Setting the density of NaI (rock salt) by pressure

For NaI (rock salt), we look for the pressure that brings the density to 3.90 g/cm³, to within 0.02 g/cm³, using PW91 calculations in GPAW. For this, the options are 0, 0.5, 1 and 1.5 GPa, with nothing outside that list.

At 0 GPa, the first result is 3.58 g/cm³. The current value is too low. It is known that pressure raises the density, so 1 GPa is the sensible next setting. It gives 3.80 g/cm³.

A straight line through the last two runs reaches the target at about 1.45 GPa. The nearest available setting is 1.5 GPa, which gives 3.89 g/cm³. Close enough to 3.90 g/cm³, so no further runs are needed.